# Search over pressure for a chosen elastic constant C12 of Cu (fcc)

Which pressure gives Cu (fcc) an elastic constant C12 of 135.93 GPa, within 1.00 GPa? Each run is a PET-OMAD-S calculation in UPET 0.3.1. The available settings are 0, 1.5, 3 and 6 GPa, and no runs can be made at other values.

The first run, at 1.5 GPa, gives 141.44 GPa. This is too high, but one point gives no direction. Trying 6 GPa, which gives 163.72 GPa. On a straight line through the last two runs, the target falls at about 0.4 GPa. The run at 0 GPa, closest to that, gives 135.49 GPa. This is within the tolerance, so the search ends.